For Al2CuRh (P4/mmm), we search for the biaxial strain in the (001) plane that yields a Fermi velocity of 7.238 ×10⁵ m/s within 0.050 ×10⁵ m/s, running PBEsol calculations in GPAW. Runs are available at -2, -1, 0, +1 and +2 % and at no other settings.

At +2 %, the first calculation yields 6.175 ×10⁵ m/s.

Because the opening run already sits at the end of the range and falls short of the target, the search can only continue in one direction. The next run uses +1 % and yields 6.687 ×10⁵ m/s.

The two most recent runs define a straight line that meets the target at about −0.1 %. The run at 0 %, the nearest available setting, gives 7.136 ×10⁵ m/s.

Still short of the target after a step in the right direction, the search proceeds to −2 % and finds 7.421 ×10⁵ m/s.

A straight line through the last two runs reaches the target at about −0.7 %. The nearest available setting is −1 %, and it gives 7.366 ×10⁵ m/s.

Neither −1 % nor 0 % brings the result within the tolerance, although the target of 7.238 ×10⁵ m/s lies between their values. The search therefore reports 0 % as the closest, with 7.136 ×10⁵ m/s, and estimates from a straight line between the two that the target lies at about −0.4 %.